The task is to find, among 15 crystals of space group P3m1 that contain carbon, a crystal whose lattice parameter a is 3.7091 Å to within 0.0200 Å. I run rev-vdW-DF2 calculations in VASP 6.6.1 for one candidate after another.

The table below gives the mean atomic mass of each candidate, which is known in advance.

| candidate | mean atomic mass (u) |
|---|---|
| TiSnPbC | 96.45 |
| Si6GeC5 | 25.10 |
| Ge2Pb5C3 | 121.73 |
| SnPbCO | 88.48 |
| B2TeC | 40.31 |
| TaSiSnC | 84.94 |
| TaGeSnC | 96.08 |
| Ti2Ge2SnC | 61.95 |
| Si6Ge3Sn2C5 | 42.74 |
| NbSnPbC | 107.71 |
| NbSi3SnC3 | 41.49 |
| Hf2Si6Ge3C5 | 50.21 |
| Ta4Ge3Pb4C5 | 114.41 |
| GePbCO | 76.96 |
| SiPbCO | 65.82 |

Earlier results for crystals of space group P3m1 that contain carbon show that those with a higher mean atomic mass mostly have a larger lattice parameter a. I use this to guide my choice. I begin the search with TaSiSnC and obtain a lattice parameter a of 3.1671 Å. The value falls short of the target, so I move to Ge2Pb5C3, whose mean atomic mass of 121.73 u is higher. The calculation gives 3.7230 Å. With this crystal I have found the one with 3.7091 Å, after two runs in all.